The search for a specified formation energy among crystals that contain aluminium

Which of 10 crystals that contain aluminium has a formation energy of −2.6249 eV/atom, to within 0.0500 eV/atom? To answer this, the formation energy is calculated for one candidate at a time, with PBEsol in VASP 6.6.1. The following table shows the volume per atom of the candidates, as found in earlier calculations.

| candidate | structure | volume per atom (Å³) |
|---|---|---|
| Al4P3N | Amm2 | 17.51 |
| Sc3AlIn2N6 | P31m | 13.78 |
| Al4Co2NiIr | P4/mmm | 12.00 |
| LiAl7 | P-6m2 | 16.28 |
| LiAl2Hg2 | P4/nmm | 21.05 |
| NaLuAl4 | Pm | 20.05 |
| Al2Ni7Si2 | P-6m2 | 11.51 |
| Ti2Al5W | Pmm2 | 15.39 |
| Al2Ga5Sb4As3 | R3m | 26.18 |
| ZrAl2PbO6 | P4/mmm | 10.14 |

Earlier results for crystals that contain aluminium show that those with a larger volume per atom mostly have a higher formation energy. This guides the choice of the next candidate.

For the first candidate, Sc3AlIn2N6, the formation energy comes out at −1.1363 eV/atom.

As the result lies above the target, the next choice is ZrAl2PbO6, with a smaller volume per atom of 10.14 Å³. It gives −2.6321 eV/atom.

This crystal meets the requirement, and the search is complete.